Finding the biaxial strain in the (110) plane that gives NbAs (I4_1md) a target volume per atom

We look for the biaxial strain in the (110) plane at which NbAs (I4_1md) has a volume per atom of 17.0 Å³, within 0.1 Å³, and run r2SCAN calculations in the unnamed code to find it. Runs exist only at the following settings: -2, -1, 0, +1 and +2 %.

At 0 %, the first calculation yields 17.6 Å³.

The value so far is too high. Since stretching a crystal usually gives it more volume, the search moves to −2 %, which gives 17.0 Å³. That matches the target of 17.0 Å³ within the tolerance, and the search ends after two runs.